At which pressure does the lattice parameter a of Rh5B4 (P6_3/mmc) reach 3.302 Å, within 0.003 Å? Calculations with r2SCAN in VASP answer this. Runs are available only at 0, 5, 10, 15 and 20 GPa.

A first calculation at 0 GPa yields 3.322 Å. So far the result is too high, and pressure usually shortens the lattice parameters. The search therefore moves to 10 GPa, with 3.294 Å.

A linear estimate from the last two runs puts the target at about 7.1 GPa, so we run the closest setting, 5 GPa, and get 3.307 Å. Neither 5 GPa nor 10 GPa, which are neighbours among the available settings, gives a result within tolerance, although 3.302 Å lies between the two. The nearest result is 3.307 Å, from 5 GPa. Interpolating linearly gives about 6.9 GPa.